## Finding the biaxial strain in its plane at which HfSeO (single layer) reaches a target minimum direct gap

Calculations with PBE in CP2K are used to locate the biaxial strain in its plane at which HfSeO (single layer) has a minimum direct gap of 1.79 eV, within 0.01 eV. Calculations are available only at 0, +0.5, +1 and +2 %.

The search starts at +1 %, where the result is 1.85 eV.
Since the result is too high and its dependence on the setting is not yet known, a second run follows at +0.5 %. It yields 1.82 eV.
A linear estimate from the last two runs places the target near 0.00 %. The closest setting that can be used is 0 %, and it yields 1.79 eV.
With this result inside the tolerance, the search is complete.